It is to be found which of 12 crystals of space group F-43m that contain oxygen reaches a Young's modulus of 65 GPa to within 7 GPa. For this, r2SCAN calculations in VASP are run on one candidate at a time.

The volume per atom of each candidate, as known from earlier calculations, is listed in the following table.

| candidate | volume per atom (Å³) |
|---|---|
| Mg4SiSnO8 | 10.35 |
| TiGeO4 | 22.95 |
| GeSnO4 | 24.70 |
| BaSrNbAlO6 | 12.26 |
| MgAl4PbO8 | 10.68 |
| SiCO4 | 13.24 |
| TiSiO4 | 20.52 |
| SiGeO4 | 18.98 |
| Mg4HfSiO8 | 10.41 |
| BeWO4 | 20.02 |
| MgAl4CdO8 | 10.01 |
| BeMoO4 | 19.74 |

In choosing candidates, use is made of earlier results for crystals of space group F-43m that contain oxygen, in which a lower Young's modulus was mostly found where the volume per atom was larger.

A first calculation was made for MgAl4PbO8, giving 129 GPa. The last result lies above the target, which points to a crystal with a larger volume per atom. SiCO4, at 13.24 Å³, produces 204 GPa. The result for SiCO4 moved away from the target, against the rule of thumb, so the volume per atom is evidently not all that counts. The search was continued. Since the result was too high, GeSnO4 was chosen next for its larger volume per atom of 24.70 Å³. A value of 59 GPa was obtained. Since this crystal meets the target, it is taken as the result of the search, which required three runs.